Selecting from crystals of three elements by bulk modulus

One candidate at a time, calculations with PBE in VASP determine the bulk modulus until one of 10 crystals of three elements gives 93.2 GPa within 6.0 GPa. Earlier calculations provide the volume per atom of every candidate. The table shows these values.

| candidate | structure | volume per atom (Å³) |
|---|---|---|
| Y2CdSe4 | spinel | 29.35 |
| ScSi4Sn3 | Pm-3m | 22.31 |
| ZrTiN | Cmmm | 14.29 |
| Ga3In2P5 | Imm2 | 22.96 |
| Si6SnC | P-42m | 18.99 |
| Ta2WSi6 | C222 | 14.32 |
| HfGeO4 | P-42_1m | 11.22 |
| HfGeO4 | P2_1/c | 11.18 |
| La4SbP3 | Pm-3m | 29.61 |
| NaAg3Cl4 | P-43m | 28.31 |

For crystals of three elements, earlier results link a larger volume per atom to a lower bulk modulus in most cases. The choice of the next candidate follows this trend.

The search starts with La4SbP3, whose bulk modulus comes out at 66.5 GPa.

The result falls short of the target. The search moves to a smaller volume per atom and takes NaAg3Cl4 (28.31 Å³), which gives 25.8 GPa.

Against the rule of thumb, NaAg3Cl4 lands further from the target. The volume per atom is not all that counts. Since the value lies below the target, the search picks Ga3In2P5, whose volume per atom of 22.96 Å³ is smaller. It gives 68.2 GPa.

A straight line through the last two results reaches the target at a volume per atom near 19.81 Å³. Nearest among those left is Si6SnC (18.99 Å³), with a result of 90.2 GPa.

The search ends here, after four runs, with this crystal as the answer.